Candidates from films that contain sodium for a required electron affinity

Candidates: 13 films that contain sodium. Wanted: an electron affinity of 0.6 eV, allowing 0.1 eV. Each is calculated in turn with r2SCAN in GPAW.

Band gap for each candidate, from earlier calculations:

| candidate | crystal structure | film | band gap (eV) |
|---|---|---|---|
| NaMgF3(001) | Pnma | 5.3 Å | 6.559 |
| NaYS2(11-20) | R-3m | 8.0 Å | 2.837 |
| BaNa2S2(11-20) | P-3m1 | 9.1 Å | 2.969 |
| NaCoO2(11-20) | R-3m | 7.2 Å | 0.411 |
| Na2PdC2(11-20) | P-3m1 | 6.7 Å | 0.716 |
| NaH(001) | rock salt | 14.3 Å | 3.787 |
| Na2PtC2(11-20) | P-3m1 | 4.5 Å | 0.985 |
| Na2PtH6(111) | Fm-3m | 12.5 Å | 4.188 |
| NaLuS2(11-20) | R-3m | 7.7 Å | 2.990 |
| KNaTe(001) | Pnma | 9.2 Å | 2.347 |
| NaAlGe(100) | P4/nmm | 12.4 Å | 0.151 |
| CsNa2Bi(110) | Heusler | 5.7 Å | 0.371 |
| RbNaF2(110) | P4/mmm | 10.6 Å | 5.290 |

Within films that contain sodium, earlier results suggest that a larger band gap mostly means a smaller electron affinity. Candidates picked with that in mind.

The first crystal calculated is NaAlGe(100), giving 3.2 eV. Result above target. Next candidate RbNaF2(110), whose band gap of 5.290 eV is larger. It gives 0.5 eV. This crystal meets the target of 0.6 eV. Search ended after two runs.